Finding the pressure that gives Lu (hcp) a chosen lattice parameter a

The task is to find the pressure at which Lu (hcp) has a lattice parameter a of 3.414 Å. A result within 0.002 Å counts. We use PBEsol in VASP. Keep in mind that we cannot pick any setting we like. Runs exist for 0, 0.5, 1 and 1.5 GPa and nothing else.

Run one, at 0 GPa, gives 3.446 Å.

Physics tells us that pressure usually shortens the lattice parameters. The value is too high, so we step to 1 GPa. The result is 3.425 Å.

A linear estimate from the last two runs puts the target near 1.52 GPa. We take the closest setting we have, 1.5 GPa. The result is 3.414 Å.

That is within the tolerance, so the search ends.